Using CP2K with revPBE+D3(BJ), we looked for the biaxial strain in the (001) plane at which GaIn2Cu3Se6 (P-4m2) attains an in-plane stress of 0.64 GPa, accepting results within 0.06 GPa. Runs are available at -1, -0.5, +0.5 and +1 % and at no other settings.

At -1 %, the starting point, the result is -0.70 GPa. The value so far is too low. Since more stretching needs more tensile stress, the next run moved to +0.5 %, which gave 0.29 GPa. The linear estimate based on the last two runs is about +1.03 %. Running at +1 %, the nearest setting on offer, gives 0.60 GPa. The result falls within the tolerance, so this setting is the one we keep.